# Minimum direct gap across sheets that contain nitrogen: progress toward a match

We set out to find which of 9 sheets that contain nitrogen has a minimum direct gap of 2.42 eV, within 0.10 eV, calculating the minimum direct gap with r2SCAN+D3(BJ) in VASP for one candidate at a time. Earlier calculations have already given the mean nearest-neighbour distance for every candidate, and these values are collected in the following table.

| candidate | form | mean nearest-neighbour distance (Å) |
|---|---|---|
| ZrIN | 2 layers | 2.42 |
| BN | single layer | 1.44 |
| B4PN3 | single layer | 1.51 |
| ZrHf2TiBr4N4 | 2 layers | 2.27 |
| AgNO2 | single layer | 1.47 |
| ZrNCl | 2 layers | 2.34 |
| ZrBrN | 2 layers | 2.35 |
| B2AsN | single layer | 1.59 |
| FeSn2C6N6 | single layer | 1.35 |

Since earlier work on sheets that contain nitrogen found that a larger mean nearest-neighbour distance usually accompanies a smaller minimum direct gap, the candidates were chosen with this in mind.

1. We began with ZrBrN and obtained a minimum direct gap of 2.24 eV.
2. As that fell short of the target, ZrNCl followed, a crystal with a smaller mean nearest-neighbour distance (2.34 Å), and it gave 2.46 eV.

This is the crystal that was sought, so the search ended here after two runs.